For Cr2MoO9 (P4/mmm), the pressure is sought at which the volume per atom equals 12.07 Å³ to within 0.03 Å³. The calculations use AM05 in SIESTA. The runs are restricted to the settings 0, 2.5, 5 and 10 GPa. Intermediate values cannot be computed.

The first run, at 0 GPa, gives 12.31 Å³.

As pressure lowers the volume per atom, and the present result is too high, the setting 5 GPa lies on the appropriate side. Its run gives 12.05 Å³.

The result lies within the tolerance of the target value, so the search is complete after two runs.